At which biaxial strain in its plane does the band gap of Hf3Se2S4 (single layer) reach 1.231 eV, within 0.020 eV? This is answered with r2SCAN calculations in VASP. Runs are available only at -1.5, -0.75, 0, +0.75 and +1.5 %.

The search begins at 0 %, with a result of 1.325 eV.

This is above the target. To find which way to go, a second run follows at +1.5 %. It gives 1.512 eV.

A straight line through the last two runs reaches the target at about -0.75 %. The nearest available setting, -0.75 %, gives 1.225 eV.

The target was 1.231 eV. This result is within tolerance, and the search stops here.